# Matching a required estimated Vickers hardness across crystals of space group Cm that contain phosphorus

Among 11 crystals of space group Cm that contain phosphorus, the crystal with an estimated Vickers hardness of 3.82 GPa, within 0.30 GPa, was searched for by calculating candidates individually with MACE-MPA-0 in MACE.

For reference, the previously calculated formation energy of each candidate is given in the table.

| candidate | formation energy (eV/atom) |
|---|---|
| Al6AsPN4 | -1.0045 |
| Al4AsP3 | -0.5953 |
| Al3AsPN | -0.6128 |
| B4SbAsP2 | -0.0005 |
| Al5As4P | -0.5127 |
| Ga4SbAsP2 | -0.3006 |
| Al4SbAsP2 | -0.4351 |
| Al2Ga4P3N3 | -0.4659 |
| Al4PN3 | -1.0321 |
| Al3In2As4P | -0.3845 |
| GaIn4Sb4P | -0.1367 |

The selection relied on a trend seen in earlier results for crystals of space group Cm that contain phosphorus, in which a higher formation energy usually accompanies a lower estimated Vickers hardness. The initial candidate was Al6AsPN4, whose estimated Vickers hardness came out at 10.39 GPa. With the result above the target, the search moved to Ga4SbAsP2, whose formation energy is higher at -0.3006 eV/atom, and obtained 4.90 GPa. A straight line through the last two results places the target at a formation energy of about -0.1621 eV/atom. Of the remaining candidates, GaIn4Sb4P (-0.1367 eV/atom) comes closest, and it gave 2.95 GPa. On the basis of the results obtained so far and the rule that guided the search, the sought crystal should have a formation energy between -0.3006 eV/atom and -0.1367 eV/atom. None of the untried candidates falls within this range. The closest value found was that of GaIn4Sb4P, at 2.95 GPa.